Among 12 crystals that contain copper, which one has a minimum direct gap of 1.02 eV, within 0.06 eV? To answer this, we calculate the minimum direct gap with LAK in VASP 6.6.1, one candidate after another. Each structure had first been relaxed with a different method, PBEsol. Below, the candidates appear with their known mean atomic mass.

| candidate | structure | mean atomic mass (u) |
|---|---|---|
| Ga3InCu4O8 | P-3m1 | 44 |
| AlGaCu2O4 | Pnnm | 36 |
| AlCuCl4 | Cmmm | 39 |
| Zn2GaCuS4 | I-42m | 49 |
| Na2CuCl3 | P-3m1 | 36 |
| In2CuAsS2 | I-4m2 | 72 |
| RbMgCuF4 | P4/mmm | 36 |
| Rb6CuAuO2 | P-6m2 | 81 |
| GaCuTe2 | I-42d | 97 |
| Cu4SO | P-43m | 50 |
| AlGa3Cu4O8 | P-3m1 | 39 |
| AlCuW2O8 | P2 | 49 |

We draw on earlier results for crystals that contain copper. In these, a higher mean atomic mass usually comes with a smaller minimum direct gap. The search is guided accordingly.

1. A first calculation, for AlGa3Cu4O8, gives a minimum direct gap of 2.58 eV.
2. Too high. We move to a higher mean atomic mass and select Rb6CuAuO2, with 81 u. There the value is 1.29 eV.
3. The last two results define a straight line. It reaches the target at a mean atomic mass of about 90 u. Among those left, GaCuTe2 is closest, at 97 u, and gives 1.00 eV.

The result matches the target of 1.02 eV. This crystal is the one sought.